This section describes a search among 16 crystals of space group C2/m for one whose mean nearest-neighbour distance equals 3.077 Å, within 0.050 Å. Each candidate is calculated individually with PBEsol in CP2K 2026.2. For all candidates, the mean atomic mass is available in advance. The values are as follows.

| candidate | mean atomic mass (u) |
|---|---|
| Pb4TeSe2S | 143.3 |
| ZrGeO4 | 38.0 |
| Ta3AlCo8 | 86.8 |
| HfTi2TaO8 | 48.6 |
| Al3Cu | 36.1 |
| NbAlO4 | 30.6 |
| Y2Ge2O7 | 39.6 |
| LuScTi2O7 | 38.9 |
| Pb6Te3Se2S | 151.3 |
| LiVS2 | 30.5 |
| GeSn | 95.7 |
| KHgO | 85.2 |
| HfTi2WO8 | 48.8 |
| TaNb3O8 | 49.0 |
| SiSn3O8 | 42.7 |
| Sr4TiSnO8 | 46.1 |

In earlier results for crystals of space group C2/m, those with a higher mean atomic mass have mostly shown a larger mean nearest-neighbour distance. The search makes use of this relation when selecting candidates.

Starting with LiVS2, the result obtained is 2.431 Å.

This is too low, so a crystal with a higher mean atomic mass is chosen next: Ta3AlCo8, with a mean atomic mass of 86.8 u. It gives 2.450 Å.

Since the result falls short of the target, the next candidate should have a higher mean atomic mass. Pb4TeSe2S, at 143.3 u, is selected and yields 3.062 Å.

With this result the search is complete after three runs. The crystal matches 3.077 Å within the tolerance.